Finding the thickness of a film with (100) faces that gives ZrO2 (Pca2_1) a chosen surface energy

We want the surface energy of ZrO2 (Pca2_1) to come to 1.09 J/m², within 0.01 J/m², and ask which thickness of a film with (100) faces achieves this. The answer comes from PBE calculations in VASP. Only the settings 5.3, 8, 10.6 and 13.3 Å are open to calculation, and no values in between can be tried.

The search opens with a run at 8 Å, which gives 1.07 J/m².
The value is too low, but from one run we cannot tell the direction. So we try 10.6 Å, which gives 1.09 J/m².
That is close enough to the target of 1.09 J/m², so we stop.